Calculations with PBEsol in Quantum ESPRESSO 7.5 are run on one candidate at a time to find which of 8 films with (0001) faces has a work function of 4.80 eV, within 0.06 eV. Earlier calculations supply the mean nearest-neighbour distance of the candidates, and the table below gathers these values.

```
candidate     crystal structure                    film  mean nearest-neighbour distance (Å)
BaPb3(0001)                R-3m                   5.7 Å                               3.3053
Cu(0001)                    hcp                  10.3 Å                               2.5158
Rh2O3(0001)                R-3c                   4.6 Å                               1.9172
Ni3Sn(0001)            P6_3/mmc                   6.3 Å                               2.5245
Sc2S2O(0001)                  –   7 Å, S at the surface                               2.3165
MgAl2(0001)           CdI2 type                  14.3 Å                               2.9196
LaY(0001)                     –  12 Å, Y at the surface                               3.4254
TiCoO3(0001)                R-3                  13.8 Å                               1.8876
```

Among films with (0001) faces, earlier results indicate that a larger mean nearest-neighbour distance mostly goes with a smaller work function, so the search was steered by the mean nearest-neighbour distance of each candidate. For LaY(0001), the first crystal tried, the result is 3.43 eV. To bring the value up, the search turns to Ni3Sn(0001), which has a smaller mean nearest-neighbour distance of 2.5245 Å. Its result is 4.80 eV. With this the search ended, since this crystal meets the target of 4.80 eV, after two runs in total.